From 10 crystals that contain rhodium, find one with a formation energy of -1.1402 eV/atom, to within 0.0300 eV/atom. Candidates are calculated singly with PBE in ABINIT.

Known volumes per atom of the candidates, from earlier calculations, are listed below.

| candidate | volume per atom (Å³) |
|---|---|
| BaRh2B2 (I4/mmm) | 17.6 |
| Al3RhIr2 (P4/mmm) | 13.6 |
| Al3Co2Rh (P4/mmm) | 12.3 |
| TiZnRh2 (Heusler) | 14.2 |
| NaLi2Rh3O6 (C2/m) | 10.3 |
| TaRh2Ir (P4/mmm) | 14.9 |
| TaCo2Rh (P4/mmm) | 13.0 |
| Al4Pt3Rh (R3) | 14.7 |
| Al3Ni2Rh (P4/mmm) | 12.6 |
| Na2LiRh3O6 (C2/m) | 10.8 |

Since earlier results for crystals that contain rhodium mostly pair a larger volume per atom with a higher formation energy, this trend directs the search.

Candidate one, TaRh2Ir, has a formation energy of -0.6365 eV/atom.

To bring the value down, Na2LiRh3O6 is taken next, since its volume per atom is smaller (10.8 Å³). The result is -1.1218 eV/atom.

Since this result meets the target within the tolerance, this crystal is the answer.